## Matching the density of Ga4CdSb4Se (R3m) to a goal through the biaxial strain in the (0001) plane

At what biaxial strain in the (0001) plane does the density of Ga4CdSb4Se (R3m) come to 5.57 g/cm³, within 0.01 g/cm³? Calculations with HSE06 in VASP answer this. The available settings are limited to -1.6, -0.8, 0, +0.8 and +1.6 %.

Our first try is at +0.8 %, which gives 5.43 g/cm³. Our current value is too low, and stretching a crystal usually lowers its density. The search therefore moves to 0 %, which gives 5.50 g/cm³. The last two runs, joined by a straight line, put the target at roughly -0.80 %. At -0.8 %, the closest setting to that, the result is 5.57 g/cm³. This lies within the tolerance around the target of 5.57 g/cm³, and the search stops after three runs.